Among 14 crystals of three elements, we are looking for one whose minimum direct gap is 0.699 eV, to within 0.100 eV. Each candidate is calculated in turn with HSE03 in VASP. Before these calculations, all structures were relaxed with PBE. For every candidate, the mean atomic mass is known in advance and listed below.

```
candidate         mean atomic mass (u)
Sc2InN3 (P-3m1)                   41.1
NaMgAs (P4/nmm)                   40.7
CdPbS2 (P3m1)                     95.9
ZnCdTe2 (P3m1)                   108.2
HfSiC2 (P6_3mc)                   57.6
ScGaN2 (Pmmn)                     35.7
GePb3S4 (P4/mmm)                 102.8
HfSiC2 (P3m1)                     57.6
ReTeS (F-43m)                    115.3
InAlSb2 (P3m1)                    96.3
Zn3TeS2 (I-4m2)                   64.6
MgZnTe2 (R3m)                     86.2
TiSnO4 (Pnc2)                     38.4
YPS4 (I-4)                        41.4
```

Among crystals of three elements, a higher mean atomic mass usually goes with a smaller minimum direct gap, according to earlier results. This helps us decide which candidate to try next.

We begin with GePb3S4, which gives 0.566 eV. The result is below the target. We therefore move to a lower mean atomic mass and try CdPbS2 (95.9 u), which gives 2.462 eV. The value lies above the target, so we turn to InAlSb2, whose mean atomic mass of 96.3 u is higher. It comes out at 0.715 eV. With that, this crystal meets the target of 0.699 eV, and no further candidates need checking.